## What pressure brings ZnO (wurtzite) to the wanted lattice parameter c

The task is to find the pressure at which ZnO (wurtzite) has a lattice parameter c of 5.21 Å, to within 0.01 Å. The lattice parameter c is calculated with Tersoff in LAMMPS. Only the settings 0, 4, 8 and 12 GPa are available for the runs, so the answer has to be one of these.

We start at 0 GPa. The result is 5.26 Å. The value so far is too high. Since pressure usually shortens the lattice parameters, the next setting to try is 8 GPa, which gives 5.17 Å.

From a straight line through the two latest points, the target should be near 4.4 GPa. At 4 GPa, the nearest possible setting, we get 5.21 Å. No more runs are needed, since this result is within the tolerance of the target.

The table below lists every run described above, in the order in which it was made.

| pressure (GPa) | c (Å) |
|---|---|
| 0 | 5.26 |
| 8 | 5.17 |
| 4 | 5.21 |